Finding the strain along [110] under uniaxial stress that gives NiPt2Ru (P4/mmm) a chosen density

This example asks at which strain along [110] under uniaxial stress the density of NiPt2Ru (P4/mmm) equals 17.352 g/cm³, to within 0.020 g/cm³. We answer it by calculations in VASP with SCAN. Calculations are available only at the following settings: -3.6, -2.4, -1.2 and 0 %.

We start at 0 % and obtain 17.150 g/cm³.

The value so far is too low. Since stretching a crystal usually lowers its density, the next setting should lie on the side this indicates, so we try −1.2 %. It gives 17.252 g/cm³.

A straight line through the last two runs reaches the target at about −2.4 %. The nearest available setting is −2.4 %, which gives 17.354 g/cm³.

This is within the tolerance of the target, so the search ends here.